### Screening of films that contain zinc for a target surface energy

The question addressed is which of 14 films that contain zinc has a surface energy of 2.390 J/m², within 0.080 J/m². The surface energy is calculated one candidate at a time with MACE-MPA-0+D3(BJ) in MACE. The following table lists the mean nearest-neighbour distance of the candidates, taken from earlier calculations.

| candidate | crystal structure | film | mean nearest-neighbour distance (Å) |
|---|---|---|---|
| ZnCdO2(010) | Pmc2_1 | 12.1 Å | 2.0253 |
| MgZn2O3(010) | Imm2 | 9.7 Å | 1.9415 |
| Mg4ZnO5(100) | C2/m | 8.6 Å | 1.9875 |
| Zn3Cd2Se2S3(11-20) | R3m | 4.0 Å | 2.3446 |
| ZnSe(11-20) | R3m | 6.0 Å | 2.4085 |
| MgZnSe2(11-20) | P3m1 | 6.1 Å | 2.4450 |
| Mg5ZnO6(10-10) | P31m | 14.9 Å | 1.9523 |
| InGaZnO4(11-20) | R3m | 8.4 Å | 1.9675 |
| MgZnCdO3(11-20) | P3m1 | 6.7 Å | 1.9667 |
| Mg3ZnO4(11-20) | R-3m | 7.5 Å | 2.0523 |
| Zn4CdTeSe4(010) | Imm2 | 8.2 Å | 2.4720 |
| ZnSe2(110) | Pa-3 | 8.8 Å | 2.4449 |
| ZnHg2SeS2(11-20) | P3m1 | 4.2 Å | 2.4188 |
| ZnSiN2(11-20) | P3m1 | 4.6 Å | 1.7578 |

For films that contain zinc, it is known from earlier results that a larger mean nearest-neighbour distance mostly goes with a lower surface energy. Candidates are chosen with this in mind. A first calculation was made for Mg4ZnO5(100), giving 3.251 J/m². That is too high, so the next candidate should have a larger mean nearest-neighbour distance: Zn3Cd2Se2S3(11-20), with a mean nearest-neighbour distance of 2.3446 Å. It gives 0.447 J/m². A linear estimate from the last two results places the target near a mean nearest-neighbour distance of 2.0972 Å. The closest remaining candidate is Mg3ZnO4(11-20), at 2.0523 Å, for which 2.384 J/m² was obtained. This crystal is therefore taken to be the one sought, and the search is concluded after three runs.